I tried to determine the biaxial strain in the (001) plane at which GaAlN2 (P4/mmm) reaches an in-plane stress of 5.1 GPa, allowing a deviation of 1.0 GPa. All runs were done with PBEsol in Quantum ESPRESSO 7.5. Only -2.4, -1.2, +1.2 and +2.4 % could be used as settings in my runs.

My first run, at +2.4 %, gave 8.8 GPa. The value so far was too high. Since more stretching needs more tensile stress, I moved to +1.2 %, which gave 4.7 GPa. Since this lies within the tolerance, I took it as the final result and stopped. If I interpolate between the runs, exactly 5.1 GPa would be reached at about +1.32 %.